# The biaxial strain in the (001) plane at which SnPb2S3 (Immm) reaches a target mean nearest-neighbour distance

The question was at which biaxial strain in the (001) plane the mean nearest-neighbour distance of SnPb2S3 (Immm) comes to 2.908 Å, within 0.001 Å. We answered it with WC calculations in GPAW. The accessible settings are restricted to 0, +1.5, +3 and +4.5 %.

At 0 %, the first calculation gave 2.898 Å. So far the result is too low. It is known that stretching a crystal usually moves its atoms apart. The search therefore moves to +3 %. There the value is 2.916 Å. A linear estimate from the last two runs places the target near +1.7 %. We used the nearest available setting, +1.5 %, and obtained 2.908 Å. This meets the tolerance. In total, the search required three runs.